The question is at which share of P replaced by As the lattice parameter c of CdGeP2 (I-42d) reaches 10.771 Å, within 0.020 Å. I answered it with HISS calculations in the unnamed code. Keep in mind that runs are only possible at 0, 25, 50, 75 and 100 %, so the answer has to be one of those settings.

The first run, at 100 %, gives 11.243 Å. That first value was too high, and because it came from the setting at the edge of the range, there's just one direction left to try. 75 % came next and gave 11.122 Å. Drawing a straight line through the last two results puts the target at roughly 2 %. The closest available setting, 0 %, gives 10.781 Å. That's within the tolerance, so the search is done.